# The volume per atom of crystals that contain strontium and the choice of a crystal

Among 10 crystals that contain strontium, we look for one whose volume per atom is 11.10 Å³, to within 0.40 Å³. Each candidate is calculated in turn with SG4, using VASP.

The following table lists the known mean atomic mass of every candidate.

| candidate | structure | mean atomic mass (u) |
|---|---|---|
| SrZn2N2 | P-3m1 | 49.3 |
| SrBiAsO6 | P312 | 51.9 |
| SrBi2O6 | P-31m | 66.8 |
| SrSiO3 | cubic perovskite | 32.7 |
| SrAg2Ge2 | I4/mmm | 89.7 |
| SrPd2Ge2 | I4/mmm | 89.1 |
| SrGeO3 | cubic perovskite | 41.6 |
| SrZn2As2 | P-3m1 | 73.6 |
| SrCu2Ge2 | I4/mmm | 72.0 |
| SrSnO3 | cubic perovskite | 50.9 |

For crystals that contain strontium, previous results indicate that the mean atomic mass and the volume per atom tend to rise together, those with a higher mean atomic mass mostly having a larger volume per atom. We use this to pick candidates. Starting with SrSnO3, we find a volume per atom of 13.43 Å³. To bring the value down, we move to a lower mean atomic mass and take SrGeO3, at 41.6 u. The calculation gives 11.03 Å³. With this, the crystal that matches the target of 11.10 Å³ has been found.